For BeO (wurtzite), we looked for the biaxial strain in the (0001) plane at which the strain normal to the plane was 0.345 %, give or take 0.040 %. We ran MACE-MPA-0 in MACE at one setting after another. We could only run calculations at -1, -0.5, +0.5 and +1 %, so we limited the search to these settings.

At +0.5 %, the first calculation gave -0.187 %. At this point the value was too low. We knew that a crystal that is stretched in a plane usually gets thinner across it, so we chose -1 % as the next setting, on the side that this pointed to. It gave 0.368 %. This met the target of 0.345 % within the tolerance, so we stopped. Between the runs, an interpolation gave about -0.938 % as the setting for exactly 0.345 %.